At which pressure does Si5Ge (Imm2) attain a density of 3.052 g/cm³ within 0.010 g/cm³? I address this question with PBEsol in VASP. For this question I was limited to 0, 2, 4, 6 and 8 GPa.

A first calculation at 0 GPa results in 2.884 g/cm³. At this point my result was too low. It is known that pressure raises the density, so the next setting I chose was 4 GPa, and it yielded 3.004 g/cm³. The last two runs, joined by a straight line, put the target at roughly 5.6 GPa. At 6 GPa, the nearest available setting, I find 3.059 g/cm³. This matches the target of 3.052 g/cm³ within the tolerance, so I stopped the search after three runs.